### Search over biaxial strain in the (0001) plane for a chosen in-plane stress of GaN (wurtzite)

The target was an in-plane stress of -6.548 GPa for GaN (wurtzite), within 0.600 GPa, reached by varying the biaxial strain in the (0001) plane. The calculations used PBE in SIESTA. Runs were possible only at -1.5, -0.75, +0.75 and +1.5 %.

Run 1 was made at +0.75 % and gave 2.569 GPa.

It is known that more stretching needs more tensile stress. Because the current value was too high, -1.5 % was chosen next. It gave -6.233 GPa.

The result fell inside the tolerance, so no further runs were made. The search took two runs.